# Search among crystals that contain vanadium for a wanted formation energy

Question: which of 11 crystals that contain vanadium has a formation energy of −0.939 eV/atom, within 0.040 eV/atom? The formation energy is calculated for one candidate at a time with PET-MAD-S 1.6 in UPET 0.3.1.

Candidates and their volume per atom from prior calculations:

<table>
<tr><th>candidate</th><th>structure</th><th>volume per atom (Å³)</th></tr>
<tr><td>V5Sn</td><td>Cmmm</td><td>14.52</td></tr>
<tr><td>Ta2NbV3N6</td><td>P31m</td><td>11.75</td></tr>
<tr><td>VS</td><td>Pnma</td><td>13.66</td></tr>
<tr><td>V2WGe6</td><td>C222</td><td>14.53</td></tr>
<tr><td>ScVC2</td><td>R-3m</td><td>10.49</td></tr>
<tr><td>V3WP4</td><td>P-3m1</td><td>13.55</td></tr>
<tr><td>Zr4VC5</td><td>R-3m</td><td>12.26</td></tr>
<tr><td>Hf2TiVSi8</td><td>Cm</td><td>14.79</td></tr>
<tr><td>ZrVSi2</td><td>P2_1/m</td><td>15.33</td></tr>
<tr><td>Ta3VB4</td><td>Cm</td><td>10.74</td></tr>
<tr><td>Ti3VB4</td><td>Pm</td><td>10.23</td></tr>
</table>

Among crystals that contain vanadium, those with a larger volume per atom have mostly had a higher formation energy in earlier results. The choice follows this trend.

1. First candidate: ScVC2, with a formation energy of −0.644 eV/atom.
2. The result is too high. The next candidate is Ti3VB4, with a smaller volume per atom of 10.23 Å³. It gives −0.912 eV/atom.

That matches the target within tolerance. The search ends with this crystal.